Task: among 15 crystals of space group Fm-3m, find one with a shortest interatomic distance of 1.98 Å, within 0.04 Å. Method: PBEsol. Program: the unnamed code. One candidate per run.

The mean atomic mass is already known for each candidate:

```
candidate  mean atomic mass (u)
Cs2MnCl6                  59.27
Rb2LiTlF6                 49.62
Cs2YAgCl6                 67.53
ZrVF6                     32.02
Rb3YF6                    45.93
BeBr2                     56.27
YB12                      16.82
In2Au                    142.20
Rb3P                      71.84
WGe2                     109.70
Al2Pt                     83.01
Ba2TaBiO6                 76.06
Li3Bi                     57.45
Be2Si                     15.37
Al2Cu                     39.17
```

The choice uses a trend seen before in crystals of space group Fm-3m. Crystals of this kind with a higher mean atomic mass mostly have a larger shortest interatomic distance.

First candidate: In2Au. Its shortest interatomic distance comes out at 2.83 Å. The result is too high. Next is a crystal with a lower mean atomic mass: Ba2TaBiO6, with 76.06 u. It gives 1.98 Å. It meets the target of 1.98 Å within the tolerance. The search stops after two runs.